**Tuning the minimum direct gap of LiCl (rock salt) by biaxial strain in the (001) plane**

This brief looks for the biaxial strain in the (001) plane at which LiCl (rock salt) has a minimum direct gap of 7.72 eV, to within 0.02 eV. The calculations use r2SCAN+D3(BJ) and are run with VASP. For reference, the available settings are -2, -1, 0, +1 and +2 %, and no others.

The first run, at 0 %, gives 7.69 eV. With the value too low and only one point so far, we add a run at -2 %, which gives 7.84 eV. Between -2 % and 0 % the value passes the target, so -1 % is tried next and gives 7.77 eV. Between -1 % and 0 %, two adjacent settings, the result passes the target of 7.72 eV without landing within the tolerance. The nearer one is 0 %, which gives 7.69 eV. A linear estimate places the target at about -0.4 %.